The task: find among 11 point defects in crystals that contain nitrogen one whose defect formation energy is 3.928 eV, within 0.300 eV. I worked through the candidates one at a time with r2SCAN in VASP 6.6.1.

Before choosing, it helps to look at the outward shift of the neighbours of the candidates, which earlier calculations have already supplied. The table below gathers them.

| candidate | crystal structure | defect | mean outward shift of neighbours (Å) |
|---|---|---|---|
| Ta2WMoN4 | P3m1 | W-on-Ta antisite (site 2 of 2), cell of 32 atoms | -0.01 |
| Nb3MoCN2 | I4mm | Nb vacancy (5-fold site), cell of 34 atoms | 0.05 |
| Ga2PN | P3m1 | N vacancy (site 1 of 2), cell of 31 atoms | 0.01 |
| YSc2N3 | C2/m | N vacancy (site 3 of 4), cell of 23 atoms | 0.06 |
| Sc3Al4GaN8 | Cm | Al vacancy (site 1 of 4), cell of 31 atoms | 0.54 |
| Si5GeN8 | Pm | Si vacancy (site 3 of 5), cell of 27 atoms | 0.14 |
| Si3Ge3N8 | Pm | Si vacancy (site 1 of 3), cell of 27 atoms | 0.38 |
| Mg2AlIN2 | I-4m2 | N vacancy, cell of 29 atoms | 0.07 |
| BeSiN2 | I-42d | Be-on-Si antisite, cell of 32 atoms | 0.03 |
| Zr3Si3N8 | R3 | N vacancy (next to 3 Si), cell of 27 atoms | 0.06 |
| Sc3GaN4 | P4/mmm | Ga-on-Sc antisite (site 2 of 2), cell of 32 atoms | -0.02 |

Earlier results for point defects in crystals that contain nitrogen show that those with a larger outward shift of the neighbours mostly have a higher defect formation energy, and I used this to guide my choice. First up is the Nb vacancy in Nb3MoCN2, with a defect formation energy of 2.437 eV. The result is below the target, so I picked the Si vacancy in Si5GeN8, whose outward shift of the neighbours is larger at 0.14 Å. It gives 11.934 eV. The result is above the target, so I picked the N vacancy in YSc2N3, whose outward shift of the neighbours is smaller at 0.06 Å. It gives 4.026 eV. So this is the crystal the search was meant to find.